Using PBEsol in VASP 6.6.1, we looked for the strain along [001] under uniaxial stress at which the uniaxial stress of MnFe6Co (P4/mmm) equals 1.09 GPa to within 0.30 GPa. Because runs can only be done at -1.5, -0.75, +0.75 and +1.5 %, the question has to be settled at one of these settings.

Starting from +1.5 %, the result is 2.42 GPa. Our current value is too high. Physics points the way here: more stretching needs more tensile stress. Following that, we moved to -0.75 % and obtained -1.38 GPa. From a straight line through the previous two points, the target should lie at roughly +0.71 %. Running at the nearest setting, +0.75 %, gives 1.27 GPa. With that, the result sits within the tolerance of the target, and the search closes after three runs.